The aim is to find the biaxial strain in the (100) plane that brings the volume per atom of W4Te3Se5 (Cm) to 22.246 Å³, with a tolerance of 0.060 Å³. Runs were done with PBE+D3(BJ) in VASP 6.6.1. The available settings are limited to 0, +0.8, +1.6 and +2.4 %.

A first calculation was made at 0 %, giving 21.596 Å³. The value so far is too low. Since stretching a crystal usually gives it more volume, the next run uses +1.6 %, which gives 22.145 Å³. The change was in the right direction but too small, so the next run was made further on, at +2.4 %. This gives 22.421 Å³. Neither +1.6 % nor +2.4 % gives a result within tolerance, although the target of 22.246 Å³ lies between them and no setting exists in between. The nearer of the two is +1.6 %, at 22.145 Å³. Interpolating linearly, the target would be reached at about +1.89 %.